The uniaxial stress of BaSrCu2O4 (Amm2) depends on the strain along [100] under uniaxial stress. Runs with MACE-MPA-0 in MACE are used to find where it comes to 1.223 GPa, within 0.200 GPa. Runs can only be done at -1.6, -0.8, +0.8 and +1.6 %. Nothing in between is available.

At −0.8 %, the first calculation yields −1.179 GPa. We know that more stretching needs more tensile stress. With the value so far too low, the next setting to try is +1.6 %. It gives 2.181 GPa. From a linear estimate through the last two points, the target lies near +0.92 %. The closest available setting, +0.8 %, yields 1.121 GPa. This lies within the tolerance, and the search ends.